**Finding a target volume per atom within crystals of space group I4/m**

One candidate at a time, PBEsol calculations in VASP 6.6.1 give the volume per atom of 13 crystals of space group I4/m until one reaches 13.843 Å³, within 0.300 Å³. Known in advance, the mean atomic mass of each candidate is listed below:

```
candidate  mean atomic mass (u)
Hf5S4                       113
Sr2TiNbO6                    41
Na4PtO4                      39
Ca2ScPO6                     25
Sr2TiSnO6                    44
HfO2                         70
Ba2LaVO6                     56
Fe4Co                        56
Ta4Nb                       163
FeNi2Pt12                   168
Sr2LaNbO6                    50
Ba2WPbO6                     76
Sr2RuPbO6                    58
```

For crystals of space group I4/m, a higher mean atomic mass has mostly come with a larger volume per atom in earlier results, and the choice uses this.

1. To begin, Fe4Co was calculated. It gives 10.995 Å³.
2. The last result is below the target, so the search moves to a higher mean atomic mass. Hf5S4, with 113 u, gives 18.957 Å³.
3. Joining the last two results by a straight line points to a mean atomic mass of roughly 76 u. Ba2WPbO6 lies nearest with 76 u and yields 15.823 Å³.
4. The last result is above the target, so the search moves to a lower mean atomic mass. Sr2RuPbO6, with 58 u, gives 13.770 Å³.

With this result, the crystal sought is identified.